# A survey of crystals of space group C222 in search of a wanted minimum direct gap

The question here is which of 9 crystals of space group C222 has a minimum direct gap of 1.47 eV, within 0.10 eV. The minimum direct gap is calculated with LDA in VASP 6.6.1, one candidate at a time.

Earlier calculations give the mean nearest-neighbour distance for every candidate, as listed in the following table.

```
candidate,mean nearest-neighbour distance (Å)
ZrGe2O6,1.75
ZrSi2O6,1.65
TiGe2O6,1.74
Al5InP6,2.37
HfSi2O6,1.65
HfTi3O8,1.92
TiSi2O6,1.63
ZrHfSi2O8,1.82
Si2SnO6,1.64
```

Earlier results for crystals of space group C222 show that those with a larger mean nearest-neighbour distance mostly have a smaller minimum direct gap. This guides the choice of the next candidate.

1. The search opens with ZrSi2O6, whose minimum direct gap is 5.09 eV.
2. This is too high, so we turn to a crystal with a larger mean nearest-neighbour distance: Al5InP6, with 2.37 Å. It gives 1.50 eV.

That settles the search: this crystal is the one that was looked for.